## Finding a crystal with a given volume per atom among crystals of space group P-4m2 that contain arsenic

To find which of 9 crystals of space group P-4m2 that contain arsenic reaches a volume per atom of 24.14 Å³ within 0.60 Å³, candidates are calculated in turn with r2SCAN in the unnamed plane-wave code.

The mean atomic mass is already known for each candidate and is listed in the following table.

```
candidate  mean atomic mass (u)
BeAs2C                    42.72
In4Sb3As                 112.44
CdGeAs2                   83.72
Ga2AsP                    61.34
B2SbAs                    54.58
Ga4SbAs3                  78.18
GaInAs2                   83.60
In4SbAs3                 100.73
GaAlAs2                   61.64
```

Among crystals of space group P-4m2 that contain arsenic, a higher mean atomic mass has mostly gone together with a larger volume per atom in earlier results, and the search uses this as a guide.

1. We begin with GaAlAs2, for which the calculation gives 22.83 Å³.
2. The value is below the target. The next candidate therefore has a higher mean atomic mass: Ga4SbAs3, at 78.18 u, gives 24.20 Å³.

This crystal is therefore the one that was looked for, and the search ends here.